## Selection of crystals that contain carbon by Young's modulus

The aim is to identify, among 12 crystals that contain carbon, a crystal whose Young's modulus is 313 GPa within 10 GPa. Calculations with PET-MAD-S 1.6 in UPET 0.3.1 are performed on one candidate at a time.

For each candidate the formation energy is known from prior calculations, as set out below.

```
candidate,structure,formation energy (eV/atom)
Ti4GeC3,P-43m,-0.08
Hf2TiC3,I4/mmm,-1.06
MoGeC2,R3m,0.53
SiGePb4C2,Pm,1.02
Al2CS,R-3m,-0.52
Ti2VSiC2,P6_3mc,-0.86
Ge5Sn4C,R3m,0.41
TaSi5Ge4C2,Pm,0.26
Ti3CN2,Cmmm,-1.71
HfTiC2,P4/mmm,-1.04
Zr3HfC3N,Amm2,-1.35
Si12GeC3,I-4m2,0.24
```

In crystals that contain carbon, a higher formation energy has usually been associated with a lower Young's modulus. This observation, limited to crystals that contain carbon, guides the order in which candidates are examined.

The first candidate is Al2CS, and its Young's modulus comes out at 276 GPa. This result is too low, so a crystal with a lower formation energy is taken next: HfTiC2, whose formation energy is -1.04 eV/atom. It gives 419 GPa. Joining the last two results by a straight line indicates a formation energy of roughly -0.65 eV/atom for the target. The nearest remaining candidate is Ti2VSiC2 (-0.86 eV/atom), which gives 306 GPa. This crystal is therefore the one sought, and the search concludes.